**Among crystals that contain rhodium, a crystal with the wanted volume per atom**

We are looking among 11 crystals that contain rhodium for one with a volume per atom of 15.47 Å³, to within 0.40 Å³. Each candidate is calculated separately with PBE+U in VASP. For every candidate we already know the mean atomic mass. It is listed below.

```
candidate,structure,mean atomic mass (u)
NdGd2Ga10Rh,Pmmm,90
Mg2NiRhO5,Cc,32
Mg3NiRhO6,R-3c,30
Ba3MnRhO6,C2/c,61
NaMn2Rh3O8,R3m,41
Ba2CrRhO5,Fmmm,57
CoRhF5,C2/c,37
NaCrRhO4,Imma,35
GdPt2Rh2,Fddd,151
Eu3Rh2Si2,Pbcm,103
GdRh4Ge4Sn2,I-42m,100
```

To pick candidates we lean on earlier results for crystals that contain rhodium: those with a higher mean atomic mass mostly have a larger volume per atom. Our first calculation is for GdRh4Ge4Sn2: 19.19 Å³. The result is above the target. We move to a lower mean atomic mass and pick Ba3MnRhO6 (61 u), which gives 15.61 Å³. That is close enough to 15.47 Å³, and this crystal is the one we were after.